To find the biaxial strain in the (001) plane at which GaAlN2 (P-4m2) attains a density of 4.555 g/cm³, within 0.005 g/cm³, we performed a series of LAK calculations with VASP. Since runs are possible only at 0, +0.8, +1.6 and +2.4 %, the answer is restricted to these values.

The search started from +0.8 %, which gives a value of 4.624 g/cm³.

It is known that stretching a crystal usually lowers its density. As the current result was too high, this pointed to +1.6 % as the next setting, and the run there gave 4.592 g/cm³.

A straight line through the last two results reaches the target at about +2.52 %. The nearest available setting is +2.4 %, which gives 4.557 g/cm³.

This value lies within the tolerance, so the search was complete after three runs.